Which of these 8 crystals of three elements has a density of 3.3 g/cm³, within 0.1 g/cm³? To find out, I calculate the density for one candidate at a time with r2SCAN+rVV10 in VASP. We already know the mean atomic mass of all the candidates. They are listed here:

```
candidate  structure  mean atomic mass (u)
MgTiO3          P4mm                 24.03
ZrSi2C3         P3m1                 30.57
GaCuS2        P4/mmm                 49.35
GaIn3As4       P-43m                 89.23
GaSbAs2          R3m                 85.33
V2FeMo       Heusler                 63.42
BaMgSi3        I-4m2                 49.18
Ge3SnO8         Cmmm                 38.72
```

For crystals of three elements, earlier results suggest that the mean atomic mass and the density mostly rise together: a higher mean atomic mass tends to mean a higher density. I chose the candidates with this in mind.

First came V2FeMo. Its density came out at 8.2 g/cm³.

Too high, so the search moved to a lower mean atomic mass. The next candidate, MgTiO3 with 24.03 u, gave 3.3 g/cm³.

That matches the target of 3.3 g/cm³ within the tolerance, so this is the crystal I was looking for. It took two runs to find it.